At which pressure does the minimum direct gap of LiTa2AgO6 (Cmmm) reach 1.576 eV, within 0.010 eV? I answer this with PBE calculations in ABINIT. My calculations cover 0, 3, 6 and 12 GPa and nothing else.

I start at 0 GPa, which gives 1.659 eV. At the extreme setting used first, the computed value is too high. The remaining settings lie on a single side, and 6 GPa is taken next. It gives 1.503 eV. A straight line through the last two runs reaches the target at about 3.2 GPa. The nearest available setting is 3 GPa, which gives 1.575 eV. This result is within the tolerance, which ends the search after three runs.